Goal of this search: a density of 7.820 g/cm³ for Nb8C3N5 (Amm2), with a tolerance of 0.005 g/cm³. The setting varied is strain along [010] under uniaxial stress. Calculations use MACE-MPA-0 in MACE 0.3.16. We may pick from 0, +0.75, +1.5 and +2.25 %. No other setting can be run.

We start at 0 %. The result is 7.882 g/cm³.

We know that stretching a crystal usually lowers its density. The current value is too high. This points to +1.5 % as the next setting. The result is 7.822 g/cm³. This is within the tolerance. The search ends.